## Search over strain along [100] under uniaxial stress for the volume per atom of ZnNi (P4/mmm)

The question is which strain along [100] under uniaxial stress brings the volume per atom of ZnNi (P4/mmm) to 11.96 Å³, within 0.01 Å³. It is answered with PET-OMat-S in UPET. The data set covers -3, -1.5, 0, +1.5 and +3 % and no other settings.

The search begins at 0 %, with a result of 12.01 Å³.

The value so far is too high. Since stretching a crystal usually gives it more volume, the next run uses -1.5 %. It gives 11.97 Å³. The target is met within the tolerance. The search ends after two runs.